Here the search is over 12 crystals of space group I-4m2 that contain selenium for a density of 5.159 g/cm³, allowing 0.080 g/cm³. The calculations are done one at a time with SevenNet-l3i5 in SevenNet 0.13.0. The table below lists the mean atomic mass of each candidate, which is known in advance.

| candidate | mean atomic mass (u) |
|---|---|
| Zn5Te4Se | 91.63 |
| Cd5Te4Se | 115.14 |
| Sc2GeTe2Se2 | 82.24 |
| GeSb2Se4 | 90.29 |
| Zn5TeSe4 | 77.04 |
| ZnCd2Se2S | 80.03 |
| Hg5Te4Se | 159.23 |
| Cd2PbSe2S | 103.67 |
| ZnHg2Te2Se | 133.46 |
| CdPbSeS | 107.66 |
| GeBi2Te2Se2 | 129.10 |
| MgZn2Se3 | 65.33 |

To choose the next candidate, it helps that for crystals of space group I-4m2 that contain selenium a higher mean atomic mass has mostly gone with a higher density in earlier results.

The first candidate, Zn5Te4Se, gives 5.372 g/cm³.

This is too high. Going to a lower mean atomic mass leads to Sc2GeTe2Se2, at 82.24 u, which gives 5.122 g/cm³.

With this result the crystal counts as a match for 5.159 g/cm³, and no further candidates need to be checked.